Calculations with r2SCAN in the unnamed plane-wave code are used to identify which of 11 crystals of space group Im-3m reaches a density of 8.4 g/cm³, within 0.5 g/cm³, by taking the candidates one at a time. Below, the candidates are listed together with their mean atomic mass, which is already known.

```
candidate   mean atomic mass (u)
Ta3W5                     182.76
TaAu7                     194.97
MnNi4Ge3                   63.45
V3W5                      134.00
La3YAl4O12                 40.28
Al3FeCo4                   46.57
V7Ru                       57.21
LaY3Al4O12                 35.28
Nb3W5                     149.74
Mn3AlNi4                   53.32
W3MoO12                    52.47
```

The choice of candidates is guided by what earlier results show for crystals of space group Im-3m, namely that those with a higher mean atomic mass mostly have a higher density.

Taking Nb3W5 first, we obtain 15.0 g/cm³. Being above the target, the result points toward a lower mean atomic mass, so we calculate MnNi4Ge3 (63.45 u) and find 8.6 g/cm³. MnNi4Ge3 meets the target with 8.6 g/cm³, after two runs in all.